Calculations with PBEsol in Quantum ESPRESSO 7.5 are used to find the biaxial strain in the (10-10) plane that gives LiCoO2 (R-3m) a minimum optical phonon frequency of 252.47 cm⁻¹, with a tolerance of 0.80 cm⁻¹. Runs are available at -3, -2, -1 and 0 % and at no intermediate or further settings.

The first run, at 0 %, gives 241.86 cm⁻¹. The first run used a setting at one end of the available range, and the result was too low. Only settings on one side are therefore left, and -1 % was run next. It gave 247.38 cm⁻¹. Drawing a straight line through the last two points puts the target near -1.9 %. The run at -2 %, the nearest available setting, gives 252.83 cm⁻¹. This meets the target within the tolerance. The search stops here, with three runs made in total.

The table below records each of the runs described above in the sequence in which they were carried out.

| strain (%) | min. optical phonon at Γ (cm⁻¹) |
|---|---|
| 0 | 241.86 |
| -1 | 247.38 |
| -2 | 252.83 |